# Screening crystals of three elements for a target refractive index

The goal is a crystal with a refractive index of 1.4, within 0.1, from a pool of 13 crystals of three elements. Calculations with r2SCAN+D3(BJ)-ATM, run in the unnamed code, check the candidates one by one.

The table shows the band gap for every candidate, taken from earlier calculations.

```
candidate        band gap (eV)
TiZnO3 (R-3)              3.48
CdSiP2 (I-42d)            1.58
Ga3AsP2 (Imm2)            1.71
Cs2SnF6 (Fm-3m)           6.81
ZrHfO4 (I-4m2)            4.65
WMoS4 (P-6m2)             0.99
KNbO3 (P4mm)              2.01
Li4ClF3 (Pm-3m)           8.58
Li2ClF (P4/mmm)           7.30
YAlO3 (R-3c)              5.68
GeSn3S8 (I-42m)           1.35
SbI3Cl8 (P-1)             1.43
MgTiO3 (P4mm)             3.41
```

Earlier results for crystals of three elements show that those with a larger band gap mostly have a lower refractive index. This guides the choice of the next candidate.

For GeSn3S8, the first candidate, the result is 2.4. That is too high, so the next candidate should have a larger band gap: YAlO3, at 5.68 eV. It gives 2.0. The result is too high. Aiming lower, we pick a candidate with a larger band gap, namely Li4ClF3 with 8.58 eV, and obtain 1.5. This is the crystal the search was looking for, found after three runs.